Task: among 9 crystals that contain zinc, find one with a minimum direct gap of 4.6 eV, within 0.1 eV. Method: PBE+D3(BJ). Program: CP2K. One candidate per run. The crystal structures were relaxed beforehand with PBEsol, a different method.

Each candidate's mean atomic mass is already available:

```
candidate	structure	mean atomic mass (u)
Zn2CdHgTe4	I-4	119.27
MgZnSnO4	Imma	38.91
Zn2SiSnO6	R3	37.35
MgZn3CdSe5	R3m	72.77
ZnGaTlO4	R3m	57.64
MgZn2CdO4	Cm	41.43
Mg5Zn3Se8	R3m	59.34
ZnCO3	R-3c	25.08
Zn3HgS4	P3m1	65.62
```

For crystals that contain zinc, earlier results link mean atomic mass and minimum direct gap. A higher mean atomic mass mostly comes with a smaller minimum direct gap. The choice below follows this.

Zn3HgS4 is calculated first. The minimum direct gap is 0.9 eV.

The last result is too low, so the search moves to a lower mean atomic mass. ZnCO3 (25.08 u) gives 4.6 eV.

This crystal is the one sought. The search ends.